For Bi2TeI (R-3m), the biaxial strain in the (0001) plane giving a density of 7.38 g/cm³ within 0.01 g/cm³ is located by calculations with rev-vdW-DF2 in VASP. Runs can be performed at -2.4, -1.6, -0.8 and 0 %, and at no other setting.

Run 1 is made at -0.8 % and gives 7.41 g/cm³. It is known that stretching a crystal usually lowers its density. As the value was too high, the search moved to 0 %, and the result was 7.37 g/cm³. The result agrees with the target of 7.38 g/cm³ within the tolerance, so no further runs were made. By interpolation between the runs, the value 7.38 g/cm³ corresponds to about -0.200 %.